ZnCdO2 (P3m1): adjusting the share of Cd replaced by Mg to match a given density

The task: find the share of Cd replaced by Mg at which ZnCdO2 (P3m1) has a density of 5.852 g/cm³, give or take 0.100 g/cm³. Each trial is a PBEsol calculation run in VASP 6.6.1. For this exercise, a calculation can be done at 0, 25, 50, 75 and 100 %, but not in between or beyond these values.

As a starting point we take 50 %, which gives 5.352 g/cm³. Too low so far. To see which way the value moves, we make a second run at 25 %, which gives 5.818 g/cm³. So 25 % is our answer, with 5.818 g/cm³. We reached it in two runs.